**Share of As replaced by P and the density of InAs (zinc blende)**

Calculations with r2SCAN in the unnamed code show at which share of As replaced by P the density of InAs (zinc blende) comes to 5.31 g/cm³, within 0.04 g/cm³. We can compute results at 0, 25, 50, 75 and 100 %, and at no other setting.

First, a run at 0 %. It gives 5.53 g/cm³. The search started from an extreme setting. That run gave a value that was too high. All remaining settings therefore lie on one side. The next choice was 50 %, which gave 5.14 g/cm³. The last two runs suggest, on a straight line, about 28 %. So the next run is at 25 %, the nearest setting. It gives 5.34 g/cm³. This matches the target within the tolerance, so the search ends after three runs.

The table shows the full set of runs in their original order.

```
share replaced (%)  density (g/cm³)
0                              5.53
50                             5.14
25                             5.34
```